Among 12 crystals that contain boron, one with a maximum zone-centre phonon frequency without LO shift of 402.57 cm⁻¹ (tolerance 40.00 cm⁻¹) is sought. Each candidate is calculated in turn with r2SCAN in the unnamed code. Already available for all candidates is the mean atomic mass:

```
candidate	structure	mean atomic mass (u)
Zr2RuB	P6_3/mmc	73.6
Mg2Ni3B	R-3m	39.2
FeBO3	R-3c	22.9
RbBe2BO3F2	R32	22.3
ScB2	P6/mmm	22.2
LiBS2	I-42d	20.5
Ge2BC2	I4/mmm	36.0
BaInBO3F2	P-62c	43.6
WMoB	P3m1	96.9
SiBPN4	R3	18.0
TiNi2B	Heusler	44.0
LaAg3B2	P6/mmm	80.7
```

For crystals that contain boron, earlier results link a higher mean atomic mass mostly to a lower maximum zone-centre phonon frequency without LO shift. The next candidate is picked accordingly.

The first run, for SiBPN4, gives 1391.55 cm⁻¹. Too high. Next is LaAg3B2, whose mean atomic mass is higher (80.7 u). Result: 410.02 cm⁻¹. This is the crystal sought. The search took two runs.